This section shows how to search a set of 13 crystals that contain scandium for a maximum zone-centre phonon frequency without LO shift of 594.17 cm⁻¹, within 20.00 cm⁻¹. The maximum zone-centre phonon frequency without LO shift of each candidate is calculated in turn with MACE-MPA-0 in MACE 0.3.16. The following table gives the bulk modulus for every candidate. These values were obtained in earlier calculations.

| candidate | structure | bulk modulus (GPa) |
|---|---|---|
| Y2Sc2AlInAs6 | P2/m | 76.45 |
| Sc2Zn2AlGaO8 | Pm | 162.79 |
| ScPdSi | P-62m | 121.85 |
| ScPO4 | Cmmm | 207.37 |
| ScBSb2 | Cm | 42.37 |
| ScNbO4 | P2_1 | 191.51 |
| Y2ScInN4 | R-3m | 167.19 |
| Lu2ScAlO6 | P4/mmm | 182.58 |
| ScAlIn2O6 | R3 | 169.80 |
| Sc4AlIn3N8 | Pm | 185.15 |
| Sc2FeBiO6 | R3 | 154.85 |
| Sc2AlInS6 | R3 | 80.09 |
| Y3Sc2InN6 | C2/m | 168.68 |

For crystals that contain scandium, earlier results suggest a simple rule: where the bulk modulus is higher, the maximum zone-centre phonon frequency without LO shift is mostly higher as well. We let this rule guide the search.

A first calculation is made for ScPO4. The result is 826.22 cm⁻¹. This is too high, so we next choose a crystal with a lower bulk modulus: Sc2FeBiO6, whose bulk modulus is 154.85 GPa. It gives 594.97 cm⁻¹. This crystal therefore meets the target of 594.17 cm⁻¹, and the search is complete. It took two runs.